The search determines the biaxial strain in the (0001) plane at which the density of Sb2TeSe2 (R-3m) reaches 6.17 g/cm³ to within 0.01 g/cm³, using PET-MAD-S 1.6+D3(BJ) calculations in UPET. Values exist only at -1, 0, +1 and +2 %, with no intermediate settings.

At 0 % the result is 6.11 g/cm³.

The result is too low, and because stretching a crystal usually lowers its density, the correction points toward -1 %. The run there gives 6.17 g/cm³.

The result matches the target of 6.17 g/cm³ within the tolerance, so the search ends after two runs.